I sought the pressure at which the density of HfTiMo2Si4 (Pmm2) comes to 7.30 g/cm³ with a tolerance of 0.01 g/cm³, running r2SCAN calculations in VASP at several settings. The available data are limited to the settings 0, 1.5, 3, 4.5 and 6 GPa.

I started the search at 0 GPa, where the value comes out as 7.17 g/cm³.

It is known that pressure raises the density. With the current value too low, this points me towards 3 GPa, where the result is 7.30 g/cm³. This lies within the tolerance of the target, so I end the search here, after two runs.